Target: a density of 6.95 g/cm³ for Sn3Pb3SeS5 (Cm), tolerance 0.01 g/cm³. Variable: biaxial strain in the (001) plane. Calculations: PBEsol in the unnamed code. Only the settings -4.5, -3, -1.5 and 0 % can be run.

The first run, at 0 %, gives 6.68 g/cm³. Value so far: too low. Known behaviour: stretching a crystal usually lowers its density. Next setting: −3 %, result 6.87 g/cm³. Drawing a straight line through the last two points puts the target near −4.3 %. The run at −4.5 %, the closest available setting, gives 6.95 g/cm³. This is within tolerance of the target, and the search ends.